**Which of the crystals that contain silicon meets a set density**

Target: a density of 2.17 g/cm³, within 0.20 g/cm³, from a pool of 14 crystals that contain silicon. Each run covers one candidate, using PET-MAD-S 1.6+D3(BJ) in UPET 0.3.1. Each candidate's mean atomic mass is known beforehand and given below.

```
candidate   structure  mean atomic mass (u)
ZrSiO4           P321                    31
HfSiO4       I4_1/amd                    45
SiGeO4         I4_1md                    27
MgSiAs2         I-42d                    51
SiO2            I-42d                    20
HfSi5N8            Pm                    31
SiPbCS            R3m                    70
SiO2           I4/mcm                    20
Ti2Pt2SiGe      P-4m2                    98
LiGaSiO4         C2/m                    24
ZrHfSi2O8       I-4m2                    38
Si3Ge3N8         R-3m                    30
TiSi5N8           I-4                    21
BaZrSi3O9       P-6c2                    33
```

Among crystals that contain silicon, a higher mean atomic mass has mostly gone with a higher density in earlier results, and the search uses this as a guide. A first run on HfSiO4 yields 6.99 g/cm³. Above target, so we choose a lower mean atomic mass. SiO2 (I-42d) (20 u) gives 2.28 g/cm³. With this result, the crystal that was looked for is found after two runs.